Calculations with SIESTA at the optB88-vdW level are used to find the share of Br replaced by Cl at which CdGeBr6 (single layer) has a band gap of 2.29 eV ± 0.06 eV. All structures had been relaxed beforehand using PBEsol. The data set contains runs at 0, 33.3, 66.7, 83.3 and 100 % and at no other settings.

Starting value: 2.14 eV at 66.7 %.

This is too low. A single run does not show which direction raises the value, so a second run is made at 83.3 %. It gives 2.30 eV.

This is within the tolerance, and the search ends.

Interpolation between runs places exactly 2.29 eV at about 82.3 %.